## Which of the crystals that contain selenium has the wanted density

Question: which of 14 crystals that contain selenium has a density of 5.613 g/cm³, within 0.090 g/cm³? The density is calculated with LDA in CP2K, one candidate at a time. The mean atomic mass of each candidate is already known:

| candidate | structure | mean atomic mass (u) |
|---|---|---|
| InSb3Te4Se2 | R3m | 114.84 |
| ZnPbSe2 | P3m1 | 107.63 |
| ZnAlSbSe | R3m | 73.27 |
| Cd4Se3S | Cm | 89.83 |
| Mn5HgTe4Se2 | P3m1 | 95.30 |
| HgSe | NiAs type | 139.78 |
| Ca2TeSe | P4/mmm | 71.68 |
| Cd4TeSe3 | Pmm2 | 101.77 |
| Ga2SeS | Cm | 62.62 |
| MgZnSe2 | P3m1 | 61.91 |
| Cd2SeS | P3m1 | 83.96 |
| VSe | rock salt | 64.96 |
| Ga2TeSe2 | R3m | 85.00 |
| Ga8Se7S | Pm | 71.42 |

Among crystals that contain selenium, those with a higher mean atomic mass mostly have a higher density. The search uses this.

1. The search starts with Ga2SeS. The result is 4.692 g/cm³.
2. Too low, so the search moves to a higher mean atomic mass. ZnAlSbSe has 73.27 u and gives 4.840 g/cm³.
3. That is too low. So the next candidate has a higher mean atomic mass: Cd2SeS, with 83.96 u. It gives 5.373 g/cm³.
4. The last two results, joined by a straight line, point to a mean atomic mass of about 88.77 u. Cd4Se3S, at 89.83 u, is the closest left. It gives 5.579 g/cm³.

That matches 5.613 g/cm³. Search done after four runs.